Screening films that contain arsenic for a chosen electron affinity

Here the question was which of 15 films that contain arsenic reaches an electron affinity of 3.919 eV, to within 0.040 eV. The candidates were done one after another with PBE+D3(BJ) in GPAW. For the crystal structures, a relaxation with another method, PBE, was done first.

Here is the band gap of each candidate, taken from earlier calculations:

\begin{tabular}{lrrr}
\hline
candidate & crystal structure & film & band gap (eV) \\
\hline
MgSnAs2(11-20) & – & 9 Å, As at the surface & 0.56 \\
Al3GaAs3P(010) & Cm & 10.0 Å & 0.86 \\
AlGa2SbAs2(11-20) & P3m1 & 8.3 Å & 0.97 \\
Cd2Si2SbAs3(11-20) & – & 8 Å, Sb at the surface & 0.26 \\
Cd2Si2BiAs3(11-20) & – & 8 Å, Bi at the surface & 0.24 \\
GaInAsN(11-20) & R3m & 3.7 Å & 1.39 \\
BAs(110) & zinc blende & 15.3 Å & 0.37 \\
Al3AsN2(100) & Imm2 & 6.6 Å & 1.81 \\
In2AsP(110) & I-42d & 8.6 Å & 0.99 \\
CdSiAs2(11-20) & – & 8 Å, As at the surface & 0.35 \\
AlGaInAs3(11-20) & P3m1 & 8.3 Å & 1.17 \\
Ga2AsP(100) & Pmn2\_1 & 7.9 Å & 1.64 \\
AlGaAsN(11-20) & P3m1 & 7.2 Å & 0.50 \\
GaBAs2(11-20) & R3m & 3.7 Å & 1.40 \\
Ga3SbAsP(010) & Cm & 8.2 Å & 1.03 \\
\hline
\end{tabular}

Earlier results for films that contain arsenic show that those with a larger band gap mostly have a smaller electron affinity. That gives a sensible way to choose which candidate to try. Starting with GaInAsN(11-20), the calculated electron affinity is 3.659 eV. The result is below the target. I therefore moved to a crystal with a smaller band gap, namely Ga3SbAsP(010) (1.03 eV), which gives 3.909 eV. That is close enough to 3.919 eV, so the search stops with this crystal.